Suppose we need an effective electron mass of 0.32 mₑ, within 0.07 mₑ, and have 8 crystals that contain nickel to choose from. Using SCAN in VASP 6.6.1, we calculate the effective electron mass of one candidate after another. The table below lists the band gap of every candidate, taken from earlier calculations.

| candidate | structure | band gap (eV) |
|---|---|---|
| ThNiSn | half-Heusler | 0.4 |
| Sr2NiWO6 | Fm-3m | 2.5 |
| Hf4NiPt3Ge4 | R3m | 1.0 |
| ZrHfNi2Sn2 | R3m | 0.5 |
| TiNiGe | half-Heusler | 0.7 |
| Ti4NiPt3Ge4 | R3m | 1.0 |
| Zr4NiPt3Ge4 | R3m | 1.1 |
| NiWPb2O6 | Fm-3m | 2.3 |

Earlier results for crystals that contain nickel show that those with a larger band gap mostly have a larger effective electron mass. We use this to guide the choice.

1. First comes Hf4NiPt3Ge4: 1.15 mₑ.
2. The result is above the target, so we move to a smaller band gap. The crystal ThNiSn, at 0.4 eV, gives 0.31 mₑ.

This crystal meets the target within the tolerance, and the search ends after two runs.